Dependence of the volume per atom of ZrNF (half-Heusler) on strain along [001] under uniaxial stress

The strain along [001] under uniaxial stress at which the volume per atom of ZrNF (half-Heusler) reaches 11.333 Å³, within 0.007 Å³, is sought by calculations with PBEsol in Quantum ESPRESSO. Runs are possible only at the following settings: -1, -0.5, 0, +0.5 and +1 %.

A value of 11.384 Å³ results from the initial run at 0 %.

The value obtained so far is too high. Since stretching a crystal usually gives it more volume, -0.5 % was run next, and 11.348 Å³ was obtained.

Since the target was approached but not reached, the next run is made further on, at -1 %, giving 11.313 Å³.

Neither -1 % nor -0.5 % gives a result within the tolerance, although the target of 11.333 Å³ lies between them and no setting exists between the two. The best of them is -0.5 %, at 11.348 Å³. A straight line between their results meets 11.333 Å³ at about -0.71 %.